**Finding a crystal with a given band gap among crystals of space group Pmm2 that contain sulfur**

Which of 11 crystals of space group Pmm2 that contain sulfur has a band gap of 0.41 eV, within 0.06 eV? To answer this, PBEsol calculations are run in FLEUR MaX-R8.1 on one candidate after another. The crystal structures used here had been relaxed beforehand with r2SCAN. The mean atomic mass of every candidate is already known and is listed in the following table.

| candidate | mean atomic mass (u) |
|---|---|
| TlCuSeS | 94.7 |
| SnPbTeS | 121.4 |
| SnPb3Se2S2 | 120.3 |
| BeCdSeS | 58.1 |
| ZnCdSeS | 72.2 |
| MgCdSeS | 61.9 |
| SnPb3S4 | 108.6 |
| ScCuSeS | 54.9 |
| AlCuSeS | 50.4 |
| YAgTeS | 89.1 |
| CdHgSeS | 106.0 |

Earlier results for crystals of space group Pmm2 that contain sulfur indicate that a higher mean atomic mass mostly goes together with a smaller band gap. The choice of candidates was based on this.

The search begins with MgCdSeS, for which the calculation gives 1.52 eV. With the result too high, SnPb3S4 is chosen next for its higher mean atomic mass of 108.6 u. It gives 0.38 eV. This crystal therefore meets the target of 0.41 eV, and no further candidates need to be examined.